# How the isotropic strain controls the volume per atom of ZnSiP2 (chalcopyrite)

The task is to find the isotropic strain at which ZnSiP2 (chalcopyrite) has a volume per atom of 18.93 Å³, to within 0.08 Å³, using calculations with PBE in the unnamed plane-wave code. The calculations in this exercise can only be run at the following settings: -3, -2.25, -1.5, -0.75 and 0 %.

As a starting point we take 0 %, and the result is 19.34 Å³. Our current result is too high, and we know that a stretched lattice has more volume per atom. This tells us which side of the range to search, and the next run, with -0.75 %, gives 18.91 Å³. This meets the target of 18.93 Å³ within the tolerance, and the search is complete.